Screening of films that contain gallium for a chosen minimum direct gap

The question is which of 14 films that contain gallium has a minimum direct gap of 1.5 eV, within 0.1 eV. The minimum direct gap is calculated with PBEsol in VASP 6.6.1, one candidate at a time. Known values of the mean nearest-neighbour distance from earlier calculations are listed for all candidates.

```
candidate            crystal structure                     film  mean nearest-neighbour distance (Å)
GaIn2P3(100)                     I-4m2                    6.1 Å                                2.449
ScAl2Ga3N6(10-10)                 P31m                   14.5 Å                                1.895
Al2GaInS6(010)                      Cm                    5.5 Å                                2.252
GaB2N3(100)                       Imm2                    6.8 Å                                1.581
AlGa3As2P2(11-20)                  R3m                    5.9 Å                                2.378
AlGa2P2N(100)                     Imm2                    7.2 Å                                2.109
GaInSbP(11-20)                     R3m                    8.4 Å                                2.499
Ga2InP3(010)                      Imm2                   11.8 Å                                2.368
AlGaInAs3(100)                    Imm2                    8.2 Å                                2.477
Ga5InAs6(10-10)                   P31m                   18.2 Å                                2.452
AlGaO3(100)                       C2/m                   11.7 Å                                1.844
AlGa2N3(010)                      Imm2                    9.5 Å                                1.882
Al2GaInN4(010)                       –  12 Å, Ga at the surface                                1.914
Sc2Al3Ga5N10(11-20)                  –   8 Å, Sc at the surface                                1.900
```

Guide for the search: earlier results for films that contain gallium. In these, the minimum direct gap is mostly smaller where the mean nearest-neighbour distance is larger.

1. First, GaInSbP(11-20) is tried. Its minimum direct gap is 0.9 eV.
2. Too low. The next pick is Al2GaInS6(010), whose mean nearest-neighbour distance is smaller, at 2.252 Å. It gives 1.9 eV.
3. The target should lie near a mean nearest-neighbour distance of 2.351 Å, by a straight line through the last two results. Ga2InP3(010) has 2.368 Å, the nearest value left. The calculation gives 1.4 eV.

The tolerance is met. This crystal is the result of the search.